The question is simple to state: what biaxial strain in the (0001) plane gives NaAlO2 (R-3m) a static permittivity of 7.9, to within 0.1? Calculations with PBE in VASP provide the answer. I can only run the calculation at the following settings: -2.4, -1.2, 0, +1.2 and +2.4 %.

At 0 % the calculation gives 8.8.
That is too high, and a single run does not tell me which way to go, so I make a second run at -2.4 %. It gives 8.0.
That meets the tolerance, and the search is complete.